## Finding the biaxial strain in the (100) plane that gives W2Mo2SeS7 (Cm) its target band gap

The question for W2Mo2SeS7 (Cm) is at which biaxial strain in the (100) plane its band gap reaches 0.35 eV, within 0.03 eV. We answer it with r2SCAN+rVV10 calculations in VASP 6.6.1. All structures used here come from an earlier relaxation with PBE+D3(BJ). For this study, runs are limited to 0, +1, +2 and +3 %, with nothing in between.

First up is 0 %, giving 0.87 eV.

Too high at the very first setting, which was already at the edge of the range. So the search can only continue on one side, and +2 % is the next stop. It returns 0.53 eV.

From the last two runs, a linear estimate lands at about +3.1 %. The closest setting we can use is +3 %. Result: 0.36 eV.

That result is within the tolerance, which wraps up the search after three runs.